The task is to locate the strain along [0001] under uniaxial stress at which MgZnO2 (P3m1) reaches a minimum direct gap of 1.832 eV, with a tolerance of 0.005 eV. Calculations were done with PBEsol+D3 in SIESTA 5.4.2. Runs are available only at 0, +1.5, +3 and +4.5 %.

Starting at 0 % yields 1.856 eV.
Run one was made at the end of the range and returned too high a value. That leaves settings on one side only. +3 % comes next and gives 1.801 eV.
Drawing a straight line through the last two results puts the target near +1.3 %. At +1.5 %, the nearest setting available, the result is 1.832 eV.
That is within tolerance of the target, so the search stops here.